## Selecting a crystal from crystals of the CdI2 type by its entropy at 298 K

The task is to find, among 8 crystals of the CdI2 type, one with an entropy at 298 K of 40.42 J/(K·mol of atoms) to within 0.60 J/(K·mol of atoms). I run PBEsol in VASP for one candidate after another. The volume per atom of each candidate is known from earlier calculations and is listed below.

| candidate | volume per atom (Å³) |
|---|---|
| PdTe2 | 23.90 |
| BaGe2 | 26.90 |
| PtTe2 | 24.27 |
| Ag2O | 13.67 |
| CaGe2 | 22.52 |
| Ta2C | 13.63 |
| CaSi2 | 20.89 |
| SrGe2 | 24.72 |

For crystals of the CdI2 type, earlier results link a larger volume per atom to a higher entropy at 298 K in most cases. I pick candidates with this in mind.

The first candidate is Ag2O, with an entropy at 298 K of 35.71 J/(K·mol of atoms). The result is below the target. Next is CaSi2, with a larger volume per atom of 20.89 Å³, which gives 26.88 J/(K·mol of atoms). With CaSi2 the result went the wrong way, which shows that the volume per atom is not the only factor. I carry on. Since the value lies below the target, I choose a crystal with a larger volume per atom. This is BaGe2 (26.90 Å³), which gives 40.81 J/(K·mol of atoms). This crystal meets the target, and I end the search.